This search looks for the pressure at which the birefringence of ScInW2O8 (P-3m1) comes to -0.1150, to within 0.0030. PBEsol calculations, run in the unnamed plane-wave code. The grid of settings is fixed at 0, 2, 4, 6 and 8 GPa, so every run has to use one of these.

At 0 GPa the result is -0.0870. Starting at an end of the range gave a value that was too high. That leaves settings on one side only. The next run uses 2 GPa and gives -0.1025. A straight line through the last two runs reaches the target near 3.6 GPa. Nearest available setting 4 GPa gives -0.1156. The target is met within tolerance after three runs. No further runs.

All runs described above are listed below in the order they were made.

```
pressure (GPa),"birefringence, extraordinary less ordinary index"
0,-0.0870
2,-0.1025
4,-0.1156
```